Search for the biaxial strain in the (001) plane that gives BaCaMn2O6 (P4/mmm) a target density

At which biaxial strain in the (001) plane does BaCaMn2O6 (P4/mmm) have a density of 5.45 g/cm³? A deviation of up to 0.01 g/cm³ is accepted. The search uses PBE calculations run in Quantum ESPRESSO. Only the settings 0, +0.5, +1 and +1.5 % are available for runs.

The first run is made at +0.5 %. It gives 5.49 g/cm³.

The current value is too high. It is known that stretching a crystal usually lowers its density. The next setting is chosen on that basis. The run uses +1.5 %. It gives 5.42 g/cm³.

The last two results define a straight line. It meets the target near +1.07 %. The next run is at +1 %, the nearest available setting, and gives 5.45 g/cm³.

This matches the target of 5.45 g/cm³ closely enough. The search ends.